A value of the share of Zr replaced by Hf is sought for which ZrO2 (P2_1/c) has a lattice parameter b of 5.227 Å, within 0.002 Å. The lattice parameter b is calculated with PBE using the unnamed plane-wave code. No settings other than 0, 25, 50, 75 and 100 % are available for runs.

At 75 %, a value of 5.220 Å is obtained. This is too low. Since one run does not show which direction to take, a second run is made at 50 %, giving 5.227 Å. The target of 5.227 Å is thus reached within the tolerance, and the search ends here.